# Finding the biaxial strain in the (11-20) plane that gives Ba2TiVS6 (P-3m1) a desired density

We want to find the biaxial strain in the (11-20) plane at which Ba2TiVS6 (P-3m1) has a density of 4.52 g/cm³, to within 0.01 g/cm³, using LDA calculations in Quantum ESPRESSO 7.5. Calculations are available only at the following settings: -1.5, -0.75, 0, +0.75 and +1.5 %.

The first run, at 0 %, gives 4.56 g/cm³.

With the result too high, we can rely on a simple physical fact: stretching a crystal usually lowers its density. The setting that this suggests next is +1.5 %, and it gives 4.47 g/cm³.

From a linear estimate based on the last two runs, the target should be reached near +0.67 %. The closest setting we can use is +0.75 %, and it yields 4.51 g/cm³.

This is within the tolerance, so the search ends here after three runs.